The task is to identify which of 13 crystals that contain silver has an effective hole mass of 0.79 mₑ, within 0.03 mₑ. The effective hole mass is calculated with r2SCAN in the unnamed plane-wave code, one candidate at a time.

The minimum direct gap of each candidate is known from earlier calculations and is listed below.

```json
[
  {"candidate": "ZnAg2SiS4", "structure": "Pmn2_1", "minimum direct gap (eV)": 1.851},
  {"candidate": "InCd2AgSe4", "structure": "I-42m", "minimum direct gap (eV)": 0.667},
  {"candidate": "CuAg2PS4", "structure": "I-4", "minimum direct gap (eV)": 1.610},
  {"candidate": "VAgO3", "structure": "Fd-3m", "minimum direct gap (eV)": 1.298},
  {"candidate": "CdAgAuSiS4", "structure": "I-4", "minimum direct gap (eV)": 1.055},
  {"candidate": "Ag2SnSeS2", "structure": "Cmc2_1", "minimum direct gap (eV)": 0.459},
  {"candidate": "BaTiAg2S4", "structure": "I222", "minimum direct gap (eV)": 0.588},
  {"candidate": "LiAl2AgSe4", "structure": "I-4", "minimum direct gap (eV)": 2.704},
  {"candidate": "Al2CuAgTe4", "structure": "I-42m", "minimum direct gap (eV)": 1.008},
  {"candidate": "NaAgTe", "structure": "P4/nmm", "minimum direct gap (eV)": 0.964},
  {"candidate": "Mg2AlAgTe4", "structure": "I-42m", "minimum direct gap (eV)": 2.307},
  {"candidate": "CdAg2SiSe4", "structure": "I-42m", "minimum direct gap (eV)": 0.864},
  {"candidate": "AlAgHg2Te4", "structure": "I-42m", "minimum direct gap (eV)": 0.508}
]
```

In earlier results for crystals that contain silver, the crystals with a larger minimum direct gap mostly also have a larger effective hole mass. The search makes use of this. The first candidate is AlAgHg2Te4, with a calculated effective hole mass of 0.24 mₑ. As the result falls short of the target, the next candidate should have a larger minimum direct gap. CuAg2PS4, at 1.610 eV, is chosen and yields 0.90 mₑ. A linear estimate from the last two results places the target near a minimum direct gap of 1.426 eV. The nearest remaining candidate is VAgO3, with 1.298 eV, which yields 0.78 mₑ. Accordingly, this is the crystal sought, and the search is concluded.